I want to find the biaxial strain in the (0001) plane at which the strain normal to the plane of BN (wurtzite) reaches 0.26 %, within 0.03 %, using revPBE+D3 calculations in SIESTA. My runs have to be done at one of -2.4, -1.2, +1.2 and +2.4 %.

First setting tried: +1.2 %. Result: −0.12 %. So far the result is too low. I know that a crystal that is stretched in a plane usually gets thinner across it, so the next setting to try was −1.2 %. It gave 0.14 %.

The last two runs, joined by a straight line, point to about −2.3 %. The closest I can take is −2.4 %, which gives 0.27 %. Close enough to 0.26 %. Search done.